### Tuning RhSi (P2_1/c) to a wanted volume per atom by varying the biaxial strain in the (100) plane

The question is at which biaxial strain in the (100) plane the volume per atom of RhSi (P2_1/c) reaches 13.505 Å³, within 0.010 Å³. I answered it with PBE calculations in GPAW. The settings available are -1.5, -1, -0.5 and 0 %. No other values can be run.

At −1.5 % the result is 13.348 Å³. At this point the result is too low. The physics helps here: stretching a crystal usually gives it more volume. So −1 % is the sensible next step, and it returns 13.429 Å³. The linear estimate through the last two runs is about −0.53 %. Running the nearest setting, −0.5 %, gives 13.510 Å³. That is within the tolerance, so the search stops here.